At which pressure does the lattice parameter c of GaAgTeO (R3m) reach 23.69 Å, within 0.10 Å? Calculations with LDA in the unnamed code are used to answer this. Calculations are available at 0, 2, 4 and 8 GPa and at no other settings.

At 0 GPa, the starting point, the result is 25.75 Å. The value so far is too high. Since pressure usually shortens the lattice parameters, the next setting is 2 GPa, which gives 24.97 Å. A linear estimate from the last two results puts the target near 5.3 GPa. The closest setting that can be used is 4 GPa, where the result is 24.46 Å. The linear estimate from the last two runs is about 7.0 GPa, and the nearest available setting, 8 GPa, yields 23.72 Å. The search ends here. At 8 GPa the value is 23.72 Å, close enough to 23.69 Å, and four runs were made in all.

In the table below, the runs are listed once more, in the order in which they were performed.

| pressure (GPa) | c (Å) |
|---|---|
| 0 | 25.75 |
| 2 | 24.97 |
| 4 | 24.46 |
| 8 | 23.72 |